At which pressure does the lattice parameter a of MoSi2 (I4/mmm) reach 3.169 Å, within 0.003 Å? I answer this with SCAN calculations in GPAW. Runs are available at 0, 5, 10 and 15 GPa and at no other setting.

I begin with 0 GPa, which yields 3.194 Å. With the value too high, I look at what we know: pressure usually shortens the lattice parameters. This points me to 10 GPa, and that run gives 3.146 Å. The linear estimate from the last two runs is about 5.2 GPa. I use 5 GPa, the nearest available setting, which gives 3.169 Å. Close enough: the search finishes here, after three runs in total.